The aim was to find the pressure at which the minimum direct gap of AlGaIn2S6 (R3) came to 1.888 eV, within 0.020 eV. The runs used HSE06@PBE in GPAW. The calculations started from structures that had already been relaxed with PBE. Only a fixed set of settings was available for the simulations: 0, 1, 2 and 4 GPa.

Starting at 0 GPa, the calculation returned 1.676 eV.

The first run had used the setting at one end of the range, and its value came out too low. That left only settings on one side, so the next run used 2 GPa, which gave 1.897 eV.

This result fell within the tolerance, so no further runs were needed. In all, the search took two runs.